Consider 8 crystals of space group R-3m. Using revTPSS in VASP 6.6.1, we calculate the effective hole mass candidate by candidate until one reaches 1.47 mₑ within 0.08 mₑ.

The band gap of every candidate is already known from earlier calculations, and the values are collected in the following table.

| candidate | band gap (eV) |
|---|---|
| CsLuS2 | 1.82 |
| LuAgS2 | 1.82 |
| ZrCdN2 | 1.70 |
| Tl2CdSe2O6 | 3.07 |
| HfGeO4 | 1.54 |
| KLuS2 | 2.09 |
| Na2HCl | 4.54 |
| Na2CdSe2O6 | 3.88 |

The search is guided by a trend seen in earlier results for crystals of space group R-3m. In these, the ones with a larger band gap mostly have a larger effective hole mass as well.

We start with CsLuS2, for which the calculation gives 0.48 mₑ. We are below the target and therefore move to a larger band gap. For Tl2CdSe2O6, at 3.07 eV, we find 1.48 mₑ. The result meets the condition, so this is the crystal sought, found after two runs.